The aim is to find the biaxial strain in the (0001) plane at which the mean nearest-neighbour distance of VGe2Sb (R3m) reaches 2.6025 Å, to within 0.0020 Å. The mean nearest-neighbour distance is calculated with PBEsol in VASP. Calculations are available only at the following settings: 0, +1.2, +2.4 and +3.6 %.

The first run, at 0 %, gives 2.5707 Å. It is known that stretching a crystal usually moves its atoms apart. With the current value too low, the next run therefore uses +2.4 % and returns 2.5907 Å. Drawing a straight line through the last two results gives about +3.8 % for the target. The run is made at +3.6 %, the nearest available setting, and yields 2.6019 Å. This meets the target: at +3.6 % the value is 2.6019 Å.